Calculations with PBE in CP2K 2026.2 are used to find out at which strain along [100] under uniaxial stress the band gap of SiSn3O8 (P2) equals 1.445 eV, within 0.008 eV. A relaxation with PBEsol preceded these calculations and provided the crystal structures. Only the following settings are available for runs: 0, +1, +2 and +3 %.

We begin at 0 % and obtain 1.520 eV. The result at the extreme setting exceeds the target, which leaves settings on a single side. Of these, +1 % is the next to run, and it returns 1.494 eV. A straight line through the last two runs reaches the target at about +2.9 %. The nearest available setting is +3 %, which gives 1.418 eV. If the value changes linearly, the target lies at about +2.3 %. So we take +2 %, the nearest setting, and find 1.460 eV. No setting meets the target of 1.445 eV. Its value lies between the results for the neighbouring settings +2 % and +3 %, but both miss the tolerance. The nearer one is +2 %, which gives 1.460 eV. Interpolating linearly between them, the target would be reached at about +2.4 %.

The following table gathers each run mentioned above, arranged in the order in which it was made.

```
strain (%)  band gap (eV)
0                   1.520
1                   1.494
3                   1.418
2                   1.460
```